Which strain along [110] under uniaxial stress gives Ba2ZrSnO6 (P4/mmm) the wanted density

At which strain along [110] under uniaxial stress does the density of Ba2ZrSnO6 (P4/mmm) come to 6.81 g/cm³, within 0.01 g/cm³? This was answered with PBEsol calculations in GPAW. Runs were possible only at -2, -1, 0, +1 and +2 %.

A first calculation at 0 % returned 6.75 g/cm³. It is known that stretching a crystal usually lowers its density. Because the current value was too low, -2 % was chosen next. It gave 6.82 g/cm³. With 6.82 g/cm³ at -2 %, the target of 6.81 g/cm³ was reached after two runs. Interpolating between runs, exactly 6.81 g/cm³ would have been reached at about -1.71 %.